The question here is which of the 11 films with (11-20) faces that contain nitrogen comes to an electron affinity of 2.4 eV, to within 0.1 eV. Calculations are done one candidate at a time, with r2SCAN in GPAW 26.7.0.

For each candidate, the band gap is already known from earlier calculations and is given here.

| candidate | crystal structure | film | band gap (eV) |
|---|---|---|---|
| SrZn2N2(11-20) | P-3m1 | 3.6 Å | 0.7 |
| InAlN2(11-20) | R3m | 9.9 Å | 1.2 |
| CdSiSbN(11-20) | P3m1 | 9.8 Å | 1.0 |
| ZnSiN2(11-20) | P3m1 | 9.1 Å | 1.4 |
| AlBN2(11-20) | R3m | 7.1 Å | 2.6 |
| AlBSbN(11-20) | P3m1 | 6.8 Å | 0.6 |
| AlIn2P2N(11-20) | P3m1 | 7.7 Å | 1.2 |
| KNO3(11-20) | R3m | 11.0 Å | 3.6 |
| Al2PN(11-20) | P3m1 | 10.5 Å | 1.4 |
| CaCN2(11-20) | R-3m | 7.4 Å | 3.4 |
| In3AsPN(11-20) | P3m1 | 7.9 Å | 0.8 |

Earlier results for films with (11-20) faces that contain nitrogen show that those with a larger band gap mostly have a smaller electron affinity, and this guided the choice of candidates.

In3AsPN(11-20) is calculated first and gives 4.5 eV. To bring the value down, a candidate with a larger band gap is needed. CaCN2(11-20), whose band gap is 3.4 eV, gives 1.3 eV. Draw a straight line through the last two results. It reaches the target near a band gap of 2.5 eV. The closest remaining candidate is AlBN2(11-20) (2.6 eV), and it gives 2.4 eV. That matches 2.4 eV closely enough, so the search stops after three runs.